# Selecting one of the crystals that contain vanadium by its maximum lasting d-shell moment

Among 11 crystals that contain vanadium, the aim is to find one whose maximum lasting d-shell moment is 2.9 μB, within 0.1 μB. Each candidate is calculated in turn with PBEsol+DMFT using w2dynamics. The geometries come from an earlier relaxation with PBEsol. DMFT describes the paramagnet at 600 K. Earlier calculations give the maximum instantaneous d-shell moment of each candidate, as listed below.

| candidate | structure | max. instantaneous moment of a d shell (μB) |
|---|---|---|
| TaNbVN3 | Amm2 | 1.7 |
| VWO4 | Pmn2_1 | 2.0 |
| Ta3V2N5 | P-6m2 | 1.7 |
| TaV2 | cubic Laves | 1.9 |
| VB | Cmcm | 1.8 |
| TiVO4 | Pmn2_1 | 1.6 |
| VCu2 | Immm | 2.0 |
| V3W | P4/mmm | 1.9 |
| CsVCl3 | P6_3/mmc | 3.0 |
| VSi2 | Fddd | 1.8 |
| VAu2 | Immm | 2.8 |

Earlier results for crystals that contain vanadium show that those with a larger maximum instantaneous d-shell moment mostly have a larger maximum lasting d-shell moment. This guides the choice of the next candidate.

The first candidate is VCu2, with a maximum lasting d-shell moment of 0.6 μB.

The value falls short of the target. Next is CsVCl3, which has a larger maximum instantaneous d-shell moment (3.0 μB), and it gives 2.9 μB.

With this result the target is met, and the search among the crystals is complete.